# Screening of crystals that contain oxygen by band gap

To find which of 9 crystals that contain oxygen has a band gap of 6.5 eV within 0.1 eV, calculations with HSE06 in VASP were carried out candidate by candidate. The crystal structures had previously been relaxed with PBEsol.

The following table gives the known mean atomic mass of every candidate.

```
candidate,structure,mean atomic mass (u)
HfSiO4,I-4m2,45.1
BaSr2Ti3O9,P4/mmm,40.0
LaSc3B4O12,R32,25.5
KAgH2O2,Pm,30.2
SnO2,Pbca,50.2
Zr3HfO8,Cmmm,48.3
HfCd2SnO6,Cm,61.8
ScAuO2,P6_3/mmc,68.5
TiRuBi2O6,C2/m,66.3
```

The selection was guided by earlier results for crystals that contain oxygen, in which a higher mean atomic mass is mostly accompanied by a smaller band gap.

First, KAgH2O2 was calculated, yielding a band gap of 2.6 eV.

This result is too low, so a candidate with a lower mean atomic mass was taken next: LaSc3B4O12, with a mean atomic mass of 25.5 u. It gave 6.5 eV.

With this, the sought crystal was found after two runs in total.